## Finding the share of Sb replaced by P that gives AlSb (zinc blende) the wanted density

At which share of Sb replaced by P does the density of AlSb (zinc blende) come to 3.5 g/cm³, within 0.1 g/cm³? We answer this with PBEsol calculations in Quantum ESPRESSO. The workflow supports runs at 0, 25, 50, 75 and 100 % and at no other settings.

We start at 0 %, which gives 4.2 g/cm³. A first run at the outermost setting gave a value that was too high. The only way to go from there is toward the other end, so we tried 25 % next and got 3.9 g/cm³. A straight line through the last two runs reaches the target at about 58 %. The nearest available setting is 50 %, which gives 3.5 g/cm³. That is inside the tolerance for a target of 3.5 g/cm³, so we stop after three runs.